# Tuning the mean nearest-neighbour distance of CaMgHfGe2 (Cmmm) by biaxial strain in the (001) plane

The aim is to find the biaxial strain in the (001) plane at which CaMgHfGe2 (Cmmm) has a mean nearest-neighbour distance of 2.694 Å, to within 0.003 Å. Calculations were carried out with PBEsol in GPAW. Only the following settings can be computed: -2, -1, 0, +1 and +2 %.

The search begins at 0 %, where the result is 2.711 Å. The result up to this point is too high. Given that stretching a crystal usually moves its atoms apart, the setting -1 % is taken next, and it gives 2.695 Å. As this lies within the tolerance around the target value, 2.694 Å, the search stops here after two runs.